Exercise: at which strain along [0001] under uniaxial stress does the Fermi velocity of CrSe (wurtzite) reach 2.919 ×10⁵ m/s, within 0.009 ×10⁵ m/s? We answer this with PBE calculations in VASP 6.6.1. Consider only -2, -1, 0, +1 and +2 %, since runs at any other setting are not possible here.

The first run, at 0 %, gives 2.861 ×10⁵ m/s. Too low. To learn which way to move, a second run follows at -1 %, giving 2.828 ×10⁵ m/s. From the last two runs, a linear estimate gives +1.8 %. The run at the nearest setting, +2 %, yields 2.945 ×10⁵ m/s. Drawing a straight line through the last two results puts the target near +1.3 %. The closest setting available is +1 %. It gives 2.898 ×10⁵ m/s. The search ends without a setting that meets the target 2.919 ×10⁵ m/s. The results for the neighbouring settings +1 % and +2 % bracket it, yet both lie outside the tolerance. Setting +1 % comes closest, with 2.898 ×10⁵ m/s. By linear interpolation, the target would be reached at about +1.4 %.